**Which value of the share of B replaced by Ga gives BP (zinc blende) the wanted density**

This section finds the share of B replaced by Ga that gives BP (zinc blende) a density of 4.125 g/cm³, within 0.050 g/cm³. All runs used r2SCAN+D3(BJ) as implemented in GPAW. Only 0, 25, 50, 75 and 100 % are available as settings for the runs.

A first calculation at 50 % yields 3.779 g/cm³. This is too low. To find the direction, we made a second run at 25 %, which gives 3.442 g/cm³. A straight line through the last two runs reaches the target at about 76 %. The nearest available setting is 75 %, which gives 3.994 g/cm³. The step was in the right direction but too short. A run at 100 % gives 4.117 g/cm³. This meets the target within the tolerance. The search required four runs.